Among 10 yttrium-doped crystals, one with a change in volume per atom of −0.45 % (tolerance 0.10 %) is sought. Candidates are calculated one after the other with PBEsol in VASP.

The following table lists the distance to the site's neighbours of each candidate, taken from earlier calculations.

| candidate | crystal structure | defect | mean distance to neighbours (Å) |
|---|---|---|---|
| ScAl2 | cubic Laves | Y-doped, cell of 24 atoms | 3.19 |
| LaPd2Sb2 | P4/nmm | Y-doped, cell of 30 atoms | 3.53 |
| Sc3GaInN5 | Cm | Y-doped, cell of 30 atoms | 2.31 |
| ZrSe2 | Pca2_1 | Y-doped, cell of 24 atoms | 2.85 |
| ScAlO3 | Pnma | Y-doped, cell of 40 atoms | 2.34 |
| LaSn3 | Cu3Au type | Y-doped, cell of 32 atoms | 3.30 |
| ZrCdO3 | R3c | Y-doped, cell of 30 atoms | 2.24 |
| HfSiO4 | I4_1/amd | Y-doped, cell of 36 atoms | 2.28 |
| LiHg | CsCl type | Y-doped, cell of 32 atoms | 3.01 |
| Zr2HfTiO8 | P-42m | Y-doped, cell of 24 atoms | 2.32 |

In earlier results for yttrium-doped crystals, crystals with a larger distance to the site's neighbours were mostly found to have a smaller change in volume per atom. This is taken into account when selecting the next candidate.

For Y-doped ZrCdO3, the first crystal calculated, the result is 1.98 %. That is above the target, so we choose Y-doped LiHg, whose distance to the site's neighbours of 3.01 Å is larger. It gives 3.98 %. The result for Y-doped LiHg moved away from the target, against the rule of thumb. The distance to the site's neighbours is evidently not all that counts, and the search continues. Since the value is too high, the next candidate is Y-doped LaPd2Sb2, with a larger distance to the site's neighbours of 3.53 Å. Its result is −0.51 %. This crystal therefore meets the requirement, which completes the search.